For Hf4TiC5 (C2/m), the thickness of a film with (100) faces is varied until the work function comes within 0.020 eV of 4.053 eV. All runs use PBE in CP2K. The geometries used here come from an earlier relaxation with PBEsol. No setting other than 4.6, 9.3, 13.9 and 18.6 Å is open for a run.

First run: 3.746 eV at 18.6 Å. The search began at the end of the range. That first value was too low. So the remaining settings all lie on one side. Next comes 13.9 Å, which gives 3.747 eV. Still short of the target, though the last step helped. The search goes on to 4.6 Å. There the value is 4.063 eV. This is within the tolerance of the target. The search ends.